Here we search for the strain along [001] under uniaxial stress that gives AlAs (zinc blende) an electronic permittivity of 9.320, with a tolerance of 0.010, by running PBE+D3(BJ) calculations in VASP. Runs are available at 0, +1.5, +3 and +4.5 % and at no other settings.

A first calculation at +1.5 % yields 9.363. We are above the target, so we need a second point to see the trend. At 0 % we get 9.324. This result is close enough to the target, so the search stops after two runs.